The question is which of 14 crystals of space group P-4m2 has an electronic permittivity of 5.0, within 0.2. I calculated candidates one at a time using PBEsol in VASP.

The band gap of each candidate is already known from earlier calculations, and I list it in the table below.

```
candidate	band gap (eV)
Al4AsP3	1.256
Zr3TiO8	2.286
Zr3SiO8	1.731
Na2MgS2	2.748
CsRbMgSe2	1.294
ZnBeTe2	1.607
HfTiO4	2.372
CdZnS2	1.375
YTaO4	2.318
Zr3HfO8	4.074
TiGe3O8	3.552
MgZnS2	2.550
YAl2Ga3N6	1.656
MgZnTe2	1.528
```

In earlier results for crystals of space group P-4m2, the electronic permittivity is mostly lower when the band gap is larger. This trend guides the choice. The search starts at ZnBeTe2, whose electronic permittivity is 8.2. Above the target, so I went to a larger band gap. TiGe3O8 (3.552 eV) gives 2.5. A straight line through the last two results puts the target at a band gap of about 2.699 eV. The nearest candidate left is Na2MgS2 (2.748 eV), and it gives 3.5. To bring the value up I chose Zr3SiO8, with a smaller band gap (1.731 eV). It gives 5.5. Linear estimate: band gap of about 1.985 eV. Nearest candidate left: Zr3TiO8 (2.286 eV), result 6.3. The result for Zr3TiO8 moved away from the target, against the rule of thumb, so band gap is not all that counts. I continued the search. To bring the value down I chose MgZnS2, with a larger band gap (2.550 eV). It gives 5.0. That is close enough to 5.0, so the search ends with this crystal.